## Selecting from crystals of space group Fm-3m a crystal of given net spin moment per atom

Calculations with FLEUR, using PBE, are performed candidate by candidate in order to find which of 10 crystals of space group Fm-3m has a net spin moment per atom of 1.23 μB, within 0.04 μB. The calculations start from structures that had been relaxed with PBEsol.

From earlier work, the density of states near the Fermi level is available for each of the candidates, and is collected in the following table.

```
candidate  DOS within 0.2 eV of the Fermi level (states/eV per atom)
La2AlRuO6                                                        0.4
MnFeNi6                                                          0.7
Fe2SnPbO6                                                        0.4
MnFePt6                                                          0.9
MnNi6Pt                                                          1.2
Sr2FeCoO6                                                        0.4
La2TiFeO6                                                        0.3
Sr2CoWO6                                                         0.4
Sr2FeCuO6                                                        0.4
GaFe3                                                            0.8
```

Earlier results for crystals of space group Fm-3m show that those with a higher density of states near the Fermi level mostly have a larger net spin moment per atom, and this guides the choice of candidate.

For GaFe3, the first crystal calculated, the net spin moment per atom is 1.48 μB. Being too high, the result points towards a lower density of states near the Fermi level. The choice falls on MnFeNi6 (0.7 states/eV per atom), which gives 1.23 μB. The target of 1.23 μB is reached by MnFeNi6, at 1.23 μB, after two runs in all.